Target: a band gap of 3.1 eV ± 0.1 eV for Ge2N2O (Imm2). Runs with PBE in CP2K vary the share of Ge replaced by Si until the target is met. Runs are possible only at 0, 25, 50, 75 and 100 %.

We start at 25 % and get 2.9 eV. That is too low. One run does not show which way to go, so a second run follows at 0 %. It gives 2.4 eV. Moving this way takes us away from the target. At 50 %, on the opposite side, we get 3.5 eV. The search ends without a match. The target of 3.1 eV lies between the results for 25 % and 50 %, two neighbouring settings, yet both miss by more than the tolerance. 25 % comes closest and gives 2.9 eV. Linear interpolation puts the target at about 33 %.

All runs described above appear here in the order of their execution.

```
share replaced (%)  band gap (eV)
25                            2.9
0                             2.4
50                            3.5
```